Target: a minimum direct gap of 3.47 eV, within 0.09 eV, among 10 crystals that contain tin. Candidates are computed in turn with r2SCAN in VASP 6.6.1.

The table lists the mean nearest-neighbour distance of each candidate, as known from earlier calculations.

| candidate | structure | mean nearest-neighbour distance (Å) |
|---|---|---|
| SnPb3Te2Se2 | C2/m | 3.109 |
| SnSiO4 | P-6m2 | 1.682 |
| K2SnBiAsS6 | P3 | 2.566 |
| Ba3Nb2SnO9 | P6_3/mmc | 2.160 |
| Cs2SnAs2 | Ibam | 3.107 |
| Sn2Bi2O7 | Fd-3m | 2.133 |
| CdSnO2 | I4mm | 2.160 |
| HfSi2SnO8 | Pm | 1.856 |
| Li2ZnSnS4 | Pc | 2.368 |
| SiGe4SnN8 | Pm | 1.817 |

Among crystals that contain tin, those whose mean nearest-neighbour distance is larger have mostly shown a smaller minimum direct gap in earlier results. The search uses this as a guide. Cs2SnAs2 comes first. Its minimum direct gap is 1.54 eV. The result is too low. Next comes Sn2Bi2O7, whose mean nearest-neighbour distance is smaller (2.133 Å). It gives 3.48 eV. This crystal is the one the search was looking for.